# Density of Si4SnC5 (Imm2) as a function of biaxial strain in the (001) plane

The aim is to find the biaxial strain in the (001) plane at which the density of Si4SnC5 (Imm2) reaches 4.478 g/cm³, within 0.010 g/cm³. This is determined with PBE calculations in VASP. Runs are available at -4.5, -3, -1.5 and 0 % and at no intermediate or further settings.

A first run at -1.5 % results in 4.288 g/cm³. It is known that stretching a crystal usually lowers its density. With the current value too low, this points to -3 % as the next setting. The run gave 4.378 g/cm³.

A linear estimate based on the last two runs gives -4.7 %. This is rounded to the nearest available setting, -4.5 %, which gives 4.473 g/cm³. This meets the target within the tolerance. The search stops here, with three runs made in total.